For FeNiPt2 (P4/mmm), the aim is a mean nearest-neighbour distance of 2.6534 Å within 0.0010 Å. The pressure is varied, and each setting is calculated with PBE in VASP. Only the settings 0, 1.5, 3 and 4.5 GPa were available for the runs.

Starting at 0 GPa, we obtain 2.6691 Å. Because pressure usually brings the atoms closer together, a result that is too high tells us which side of the range to try next. We therefore choose 3 GPa and obtain 2.6564 Å.

Going further in the same direction, to 4.5 GPa, gives 2.6505 Å. The search ends without a setting inside the tolerance. The target of 2.6534 Å falls between the results for 3 GPa and 4.5 GPa, which are adjacent among the available settings, yet both miss it. 4.5 GPa comes closest, with 2.6505 Å. Interpolating linearly between the two gives an estimate of about 3.8 GPa.